Which of the crystals of space group Imm2 has the wanted effective electron mass

The task: among 10 crystals of space group Imm2, find one with an effective electron mass of 0.468 mₑ, within 0.030 mₑ. Each candidate is calculated in turn with mBJ in VASP 6.6.1. All structures come from an earlier relaxation with PBEsol.

Each candidate has a known minimum direct gap. These values come from earlier calculations and are listed below.

| candidate | minimum direct gap (eV) |
|---|---|
| Zn3Hg2SeS4 | 1.717 |
| BaSrTi2O6 | 2.917 |
| BaSrZr2O6 | 4.596 |
| HfTiPb2O6 | 3.448 |
| Si2GeSn3N8 | 1.910 |
| In2BAsP2 | 1.324 |
| YScGaN3 | 2.531 |
| AlGaIn2O6 | 4.476 |
| AlIn2AsP2 | 1.971 |
| BaSrHf2O6 | 5.460 |

For crystals of space group Imm2, earlier results help. When the minimum direct gap is larger, the effective electron mass is mostly larger as well. The choice follows this trend. Candidate one is BaSrZr2O6. Its calculated effective electron mass is 0.779 mₑ. Too high. We move to a smaller minimum direct gap and pick HfTiPb2O6 (3.448 eV). The result is 1.206 mₑ. HfTiPb2O6 did not follow the trend. Its result lies further from the target. Clearly minimum direct gap is only part of the picture. The search goes on. Because the last result was too high, In2BAsP2, with a smaller minimum direct gap of 1.324 eV, was calculated next and gave 0.352 mₑ. Linear estimate: minimum direct gap near 1.613 eV. Of the remaining crystals, Zn3Hg2SeS4 is closest (1.717 eV). The calculation gives 0.211 mₑ. For Zn3Hg2SeS4, the value went the wrong way. So minimum direct gap alone does not decide the result. We continue. Since the result is too low, I chose a crystal with a larger minimum direct gap next, namely YScGaN3 (2.531 eV), and it gives 0.466 mₑ. That is close enough to 0.468 mₑ. The search ends after five runs.